Search over share of Zr replaced by Ti for a wanted mean nearest-neighbour distance of Zr3HfO8 (P-4m2)

It was to be found at which share of Zr replaced by Ti the mean nearest-neighbour distance of Zr3HfO8 (P-4m2) comes to 2.078 Å, within 0.007 Å. For this, calculations were run with PBE in the unnamed code. Only 0, 33.3, 66.7 and 100 % are available as settings for these runs.

The search was started at 66.7 %, where 1.986 Å was obtained. Too low a value was obtained, and one run does not show which way to go. A second run at 100 % gave 1.937 Å.

A straight line through the last two runs reaches the target at about 4 %. The nearest available setting, 0 %, was run next and gave 2.075 Å. This agrees with the target of 2.078 Å within the tolerance. In total, three runs were made.